### Finding the strain along [010] under uniaxial stress that gives ZrHfO4 (Pmmn) the wanted band gap

For ZrHfO4 (Pmmn), I look for the strain along [010] under uniaxial stress that brings the band gap to 4.135 eV, with a tolerance of 0.006 eV. Each run is a WC calculation in FLEUR. The geometries were fixed in advance by a relaxation with PBE, and these calculations used them as they were. For this question, I am limited to 0, +1, +2 and +3 %.

My first run is at +1 %. The result is 4.104 eV.

The value so far is too low, but I do not yet know which way to go. A second run at +3 % gives 4.025 eV.

From the last two runs, a straight line suggests about +0.2 %. I take 0 %, the nearest available setting, which gives 4.138 eV.

That meets the tolerance, and the search is complete.